Finding the biaxial strain in the (001) plane at which Fe2CoNi (P4/mmm) reaches a set volume per atom

Search over biaxial strain in the (001) plane for Fe2CoNi (P4/mmm). Target volume per atom: 10.163 Å³ within 0.010 Å³. Each run is an LDA calculation in GPAW. Calculations can be done for -0.5, 0, +0.5 and +1 % and for no other settings.

Starting point: 0 %. Result: 10.093 Å³. Current value: too low. Since stretching a crystal usually gives it more volume, the search moves toward +1 %. The run at +1 % gives 10.195 Å³.

The last two points on a straight line give about +0.69 % for the target. The run goes to +0.5 %, the nearest option, and gives 10.145 Å³. No setting reaches the target of 10.163 Å³. The neighbouring settings +0.5 % and +1 % give results on either side of it. Neither result is within the tolerance. The closer one is +0.5 %, with 10.145 Å³. A straight line between the two results reaches the target at about +0.68 %.

All runs are listed below in the order they were made.

| strain (%) | volume per atom (Å³) |
|---|---|
| 0 | 10.093 |
| 1 | 10.195 |
| 0.5 | 10.145 |